Which of 9 crystals of space group P3m1 has a Young's modulus of 86.5 GPa, within 9.0 GPa? The Young's modulus is calculated for one candidate at a time with PW91 in SIESTA.

Previous calculations have determined the formation energy of each candidate. These values are collected in the table below.

```
candidate  formation energy (eV/atom)
Mg3TeSeS                      −1.1990
MgGeN2                        −0.4996
MgSnN2                        −0.3769
Cd3TeSeS                      −0.5461
Si2PbC3                        0.5809
SiSn                           0.1310
Si2SnC3                        0.2698
Cd2SeS                        −0.6625
CsRbZrF6                      −3.7166
```

In earlier results for crystals of space group P3m1, the Young's modulus mostly rises with the formation energy, so that a higher formation energy goes with a higher Young's modulus. The candidates are chosen accordingly. The search begins with Si2PbC3, which gives 268.0 GPa. The result is above the target. The search therefore moves to a crystal with a lower formation energy, Mg3TeSeS (−1.1990 eV/atom), which gives 41.8 GPa. The last two results, joined by a straight line, meet the target at a formation energy of about −0.8473 eV/atom. Of the remaining crystals, Cd2SeS (−0.6625 eV/atom) is closest. It gives 38.5 GPa. Contrary to the rule of thumb, Cd2SeS lies further from the target than the previous candidate. This shows that the formation energy is not the only factor, and the search goes on. To bring the value up, the next candidate should have a higher formation energy. The choice is SiSn, at 0.1310 eV/atom, which gives 91.7 GPa. With this result inside the tolerance, the crystal is identified, and the workflow stops after four runs.